Using the unnamed code with PBEsol, we search for the share of Y replaced by Sc that brings the lattice parameter a of YPtBi (half-Heusler) to 6.502 Å within 0.010 Å. Calculations are available only at 0, 25, 50, 75 and 100 %.

The run at 50 % returns 6.552 Å. This is too high, and one run does not show the direction, so a second run follows at 25 %. It gives 6.601 Å. Linear estimation puts the target at about 76 %. The nearest setting available is 75 %, giving 6.500 Å. The result lies within tolerance, so the search stops after three runs.